The question is at which strain along [001] under uniaxial stress the volume per atom of MnFeNiPt (Pmmm) reaches 12.18 Å³, within 0.01 Å³. Calculations with PBEsol in VASP answer it. The permitted settings are -3, -1.5, 0, +1.5 and +3 %. Runs at other settings are not possible.

The search starts at 0 %. The value there is 12.26 Å³. The value so far is too high. It is known that stretching a crystal usually gives it more volume. The next setting is chosen on the side this points to. That setting is −1.5 %. It gives 12.21 Å³. The last two runs define a straight line. It meets the target at about −2.4 %. At −3 %, the nearest setting, the value is 12.18 Å³. The result matches the target of 12.18 Å³ within the tolerance. The search stops after three runs.